The task is to find which of 8 crystals of space group P-3m1 that contain arsenic has a formation energy of -0.964 eV/atom, to within 0.020 eV/atom. We work through the candidates one by one. The calculations use LDA in GPAW 26.7.0. We already have the volume per atom for each candidate from earlier calculations. Here they are.

| candidate | volume per atom (Å³) |
|---|---|
| SrCd2As2 | 24.090 |
| SrZn2As2 | 21.044 |
| Be2CuAs2 | 13.736 |
| SrMg2As2 | 23.805 |
| CaBe2As2 | 16.783 |
| TaAsBr | 19.734 |
| MgBe2As2 | 15.293 |
| BaMg2As2 | 25.689 |

For crystals of space group P-3m1 that contain arsenic, earlier results show that the volume per atom and the formation energy mostly move in opposite ways. So a larger volume per atom points to a lower formation energy. I chose candidates with this in mind. The search begins with SrZn2As2. Its formation energy is -0.668 eV/atom. The value is too high, so the next crystal needs a larger volume per atom. We try BaMg2As2 (25.689 Å³) and get -0.975 eV/atom. With -0.975 eV/atom, BaMg2As2 meets the target. The search took two runs in total.